**Biaxial strain in the (001) plane as a control on the minimum direct gap of Rb2BrCl (P4/mmm)**

Which biaxial strain in the (001) plane gives Rb2BrCl (P4/mmm) a minimum direct gap of 4.223 eV, within 0.008 eV, is the question here, and calculations with PBE in VASP settle it. Runs are available at -1.5, 0, +1.5 and +3 % and at no other settings.

The search starts at 0 %, where the result is 4.184 eV. The first value is too low, but the way up is not yet clear. A run at −1.5 % gives 4.226 eV. This is within the tolerance of the target value, so the search ends.